Control of the lattice parameter a of AlAs (zinc blende) by pressure

Using VASP with SCAN, we search for the pressure that brings the lattice parameter a of AlAs (zinc blende) to 5.57 Å within 0.01 Å. Calculations are available only at 0, 1.5, 3, 4.5 and 6 GPa.

Starting at 0 GPa gives 5.67 Å. With the value too high, the next step follows from physics: pressure usually shortens the lattice parameters. Hence 3 GPa, giving 5.60 Å. Linear estimation puts the target at about 4.3 GPa. The nearest setting available is 4.5 GPa, giving 5.57 Å. This is within tolerance of the target, and no further runs are needed.